At which pressure does the minimum direct gap of Ti2GePbO6 (P4/mmm) come to 1.79 eV, within 0.01 eV? Calculations with PBEsol, performed in VASP 6.6.1, are used to answer this. Only the following settings can be evaluated: 0, 5, 10 and 20 GPa.

The starting point is 0 GPa. The result there is 1.81 eV.
The first run used the setting at one end of the available range, and its result was too high. Only settings on one side therefore remain, and the next run uses 5 GPa. It gives 1.79 eV.
The result is close enough to the target, and the search stops after two runs.